### Antimony-doped crystals that contain sulfur with a prescribed substitution energy

Which of the 14 antimony-doped crystals that contain sulfur has a substitution energy of 1.018 eV, within 0.100 eV, is found by calculating candidates in turn with MACE-MPA-0+D3(BJ) in MACE. The following table lists the change in volume per atom of each candidate, known from earlier calculations.

```
candidate,crystal structure,defect,change in volume (%)
WMoSe2S2,P-6m2,"Sb-doped, cell of 24 atoms",2.537
SnS2,CdI2 type,"Sb-doped, −1.6% biaxial strain in the (0001) plane, cell of 54 atoms",0.151
Mo2Se3S,P3m1,"Sb-doped, cell of 24 atoms",0.471
Hf3Se2S4,P-3m1,"Sb-doped, cell of 36 atoms",0.208
GaInSeS,R3m,"Sb-doped, cell of 28 atoms",0.323
Cd3TeSeS,Cm,"Sb-doped, cell of 24 atoms",-0.275
WSeS,P6_3mc,"Sb-doped, cell of 24 atoms",0.469
Mo4Se3S5,P3m1,"Sb-doped, cell of 36 atoms",1.153
Zn6TeSe3S2,P3m1,"Sb-doped, cell of 36 atoms",0.982
ZrSnSe3S,P3m1,"Sb-doped, cell of 24 atoms",-0.219
ZrSnSe2S2,P3m1,"Sb-doped, cell of 24 atoms",0.173
ZrSnSeS3,P3m1,"Sb-doped, cell of 24 atoms",0.461
W2SeS3,P-3m1,"Sb-doped, cell of 36 atoms",0.203
MoSeS,P-6m2,"Sb-doped, cell of 24 atoms",3.231
```

Among antimony-doped crystals that contain sulfur, a larger change in volume per atom has mostly gone with a higher substitution energy in earlier results. The search uses this as a guide.

First candidate: Sb-doped Mo2Se3S, with 1.464 eV. The value is above the target. The next candidate, Sb-doped SnS2, has a smaller change in volume per atom of 0.151 % and yields 0.948 eV. This is the crystal that was looked for. The search took two runs.